Search for a target lattice parameter a among crystals of space group P2_13

The aim is to identify, among 8 crystals of space group P2_13, a crystal whose lattice parameter a is 4.677 Å to within 0.010 Å. Candidates are calculated one after another with PBEsol using the unnamed code.

Listed below is the mean atomic mass of each candidate, which is known beforehand.

```
candidate  mean atomic mass (u)
CrGe                      62.31
OsSi                     109.16
MnSi                      41.51
MnGe                      63.78
CoSi                      43.51
RuSi                      64.58
NiSi                      43.39
GaPt                     132.40
```

For crystals of space group P2_13, earlier results indicate that mean atomic mass and lattice parameter a mostly rise together. Candidates with a higher mean atomic mass are therefore expected to have a larger lattice parameter a.

The search starts with GaPt, which gives 4.903 Å. The value is above the target. Next comes a crystal with a lower mean atomic mass: OsSi, at 109.16 u. Its result is 4.743 Å. As the result exceeds the target, the next candidate should have a lower mean atomic mass. MnGe, with 63.78 u, yields 4.680 Å. The search therefore ends with this crystal, having required three runs in total.